The question here is at which biaxial strain in the (010) plane the strain normal to the plane of Sn4Se5S3 (Cm) reaches -0.9 %, to within 0.1 %. We answer it with PET-MAD-S 1.6 calculations in UPET. Keep in mind that the search is limited to the settings -2, -1, +1 and +2 %, because runs can only be carried out at these.

Our first calculation is at -1 %. The result is 0.6 %.

The result so far is too high. Since a crystal that is stretched in a plane usually gets thinner across it, the next setting should lie on the side that corrects this, so we ran +1 %, which gave -0.5 %.

Assuming the result changes linearly through the last two runs, the target lies at about +1.7 %. Using the nearest possible setting, +2 %, we obtain -1.0 %.

That is close enough to the target of -0.9 %, and no further runs were needed. In total the search took three runs.